Which of 14 crystals that contain oxygen has a mean nearest-neighbour distance of 1.9735 Å, within 0.0200 Å? The mean nearest-neighbour distance is calculated with PET-OMat-S in UPET 0.3.1, one candidate at a time.

Each candidate's mean atomic mass is known from the start and appears in the following table.

```
candidate,structure,mean atomic mass (u)
MnCdO2,P4/mmm,49.8
Hf2SnO6,P-3m1,63.5
HfTaGeO6,Imm2,58.7
BaSrRhO4,I4mm,56.0
Pb3O4,Pbam,97.9
Li2IrO3,C2/m,42.3
KBaHf2O6,Fm-3m,62.9
Mg2SiH2O5,Imm2,15.9
SrHfO3,I4/mcm,62.8
In2O,Pn-3m,81.9
HfWO4,P4/mmm,71.1
TaVO4,Pnc2,49.3
In2O3,P-3m1,55.5
Sr2CoReO6,I4/m,51.6
```

To choose among the candidates, we use what earlier results for crystals that contain oxygen show: a higher mean atomic mass mostly comes with a larger mean nearest-neighbour distance. For Mg2SiH2O5, the first candidate, the calculated mean nearest-neighbour distance is 1.4747 Å. The result falls short, and the next choice is HfTaGeO6, whose mean atomic mass of 58.7 u is higher. It yields 2.1320 Å. A linear estimate from the last two results places the target near a mean atomic mass of 48.4 u. The closest remaining candidate is TaVO4, at 49.3 u. It gives 1.9649 Å. This crystal meets the target of 1.9735 Å, and the search stops after three runs.